## Finding a crystal with a chosen density among crystals of space group P-31m that contain oxygen

Which of 8 crystals of space group P-31m that contain oxygen has a density of 5.35 g/cm³, within 0.07 g/cm³? To find out, I calculated the density for one candidate at a time. I used PBEsol in SIESTA. For all candidates, the mean atomic mass is already available. The following table lists it.

```
candidate  mean atomic mass (u)
BaSb2O6                    53.0
SrNi2O6                    33.4
BaNb2O6                    46.6
SrPt2O6                    63.8
PbAs2O6                    50.3
PbSb2O6                    60.7
SrBi2O6                    66.8
SrPd2O6                    44.1
```

Earlier results for crystals of space group P-31m that contain oxygen show a trend. Those with a higher mean atomic mass mostly have a higher density. We use this to guide the choice.

The first crystal to be calculated is PbAs2O6. It gives 6.37 g/cm³. This is too high. The next choice is SrPd2O6, which has a lower mean atomic mass of 44.1 u. Its result is 5.38 g/cm³. The target of 5.35 g/cm³ is met within the tolerance. The search over crystals took two runs.